## Si5Ge3 (Amm2): adjusting biaxial strain in the (100) plane to reach a required density

The task is to find the biaxial strain in the (100) plane at which Si5Ge3 (Amm2) has a density of 3.50 g/cm³, to within 0.01 g/cm³. Calculations with PBEsol, run in the unnamed plane-wave code, are used for this. Runs can be carried out at -2, -1, 0, +1 and +2 %, and at no other setting.

We begin at 0 %, which yields 3.55 g/cm³. The current value is too high, and stretching a crystal usually lowers its density. Accordingly, +2 % is chosen next. It gives 3.44 g/cm³. The last two results, joined by a straight line, meet the target at about +0.9 %. At +1 %, the available setting closest to this, the result is 3.50 g/cm³. Since this value is within the tolerance, no further run is needed. In total, the search took three runs.